# Target Young's modulus for PbS (rock salt): a scan over share of S replaced by Se

The target is a Young's modulus of 66.7 GPa for PbS (rock salt), with a tolerance of 0.4 GPa. The setting varied is the share of S replaced by Se. Each run uses PBE in VASP 6.6.1. The set of possible settings was limited to 0, 25, 50, 75 and 100 %.

We begin at 25 %. The result is 72.6 GPa. The value exceeds the target. A second run at 0 % is needed to find the direction. It yields 74.9 GPa. Fitting a straight line to the last two runs points to about 89 %. We take 100 % as the nearest option. The result is 66.8 GPa. This value meets the target of 66.7 GPa within the tolerance. The search is complete.